Consider 9 crystals of two elements. Using PBE+U in SIESTA, we calculate the minimum direct gap candidate by candidate until one reaches 3.180 eV within 0.090 eV.

For each candidate we already know the mean atomic mass, as shown in the following table.

| candidate | mean atomic mass (u) |
|---|---|
| SnO2 (P3_221) | 50 |
| Nb2O5 (C2/m) | 38 |
| TiO2 (P3_221) | 27 |
| SiO2 (P3_121) | 20 |
| Cu2O (Pn-3m) | 48 |
| TiO2 (P4_2/mnm) | 27 |
| MnF2 (rutile) | 31 |
| ZnF2 (rutile) | 34 |
| GeO2 (P3_121) | 35 |

For crystals of two elements, earlier results indicate that mean atomic mass and minimum direct gap mostly run against each other. A higher mean atomic mass tends to mean a smaller value of minimum direct gap, and we let this steer the search.

First we calculate ZnF2 and obtain a minimum direct gap of 3.965 eV. This is too high, so we turn to a crystal with a higher mean atomic mass: Nb2O5, whose mean atomic mass is 38 u. It gives 2.677 eV. If the last two results are joined by a straight line, the target falls at a mean atomic mass of about 36 u. The remaining candidate closest to this is GeO2, with 35 u, and we find 2.985 eV. Having completed three runs, we can state the outcome of the exercise. The rule of the search, read against the results obtained, requires a mean atomic mass between 34 u and 35 u if the crystal is to reach 3.180 eV. Since none of the remaining candidates has a mean atomic mass in that range, the search stops here without a match, the nearest result being 2.985 eV for GeO2.